We search 10 crystals of three elements for one with a minimum direct gap of 0.443 eV. A deviation of up to 0.100 eV is accepted. Each candidate is calculated in turn with LDA in GPAW. All structures had already been relaxed with PBEsol. This is a different method from the one used for the values. The following table gives one known value per candidate, the mean atomic mass.

```
candidate          mean atomic mass (u)
YAl3N4 (P3m1)                        28
Lu2Zr2O7 (Fd-3m)                     59
Ti2SnO6 (C222)                       34
SrZrO3 (Imma)                        45
HfTiSe4 (Pc)                         90
ZnSiN2 (R3m)                         30
LiAlO2 (I4_1/amd)                    16
BaPbO3 (P6_3/mmc)                    79
Si3SnO8 (P3)                         28
Cd2SeS (R3m)                         84
```

Earlier results for crystals of three elements help here. In them, mean atomic mass and minimum direct gap mostly move in opposite directions. The choice of candidate follows from this. The search begins with BaPbO3, which gives 1.059 eV. Since the result is too high, the next candidate has a higher mean atomic mass. It is HfTiSe4, whose mean atomic mass is 90 u. The calculation gives 0.500 eV. This crystal meets the target within the tolerance. No further candidates are needed.